Using PET-MAD-S 1.6 in UPET, we seek the share of Sb replaced by P for which the transverse speed of sound of GaSb (zinc blende) comes to 2.63 km/s, allowing a tolerance of 0.05 km/s. Only the settings 0, 25, 50, 75 and 100 % were available for the calculations, and any answer must be drawn from them.

The search opens with a run at 25 %, which gives 2.48 km/s.

This is too low, and a single run does not show which way to go, so a second run is made at 50 %. It gives 2.75 km/s.

The target of 2.63 km/s falls between the results for 25 % and 50 %, and since no setting lies between these two, the search stops here without success. Of the pair, 50 % comes closest, at 2.75 km/s. A linear estimate between the two gives about 39 %.